We want to find the biaxial strain in the (001) plane at which ZrHfSiGeO8 (I-4m2) has a band gap of 4.44 eV, give or take 0.01 eV. To find it, we run PBE in CP2K. Runs exist for 0, +1.2, +2.4 and +3.6 %. Those are the only settings we can pick from.

Starting at +3.6 %, the result is 4.26 eV.

So the opening run was at the edge of the range, and it gave too low a value. There is no room to go further out, which means every remaining candidate is on one side. We take +2.4 % next and get 4.35 eV.

A straight line through the last two results hits the target at roughly +1.2 %. The nearest setting to that is +1.2 %, which gives 4.44 eV.

This is close enough to the target of 4.44 eV, and we can stop.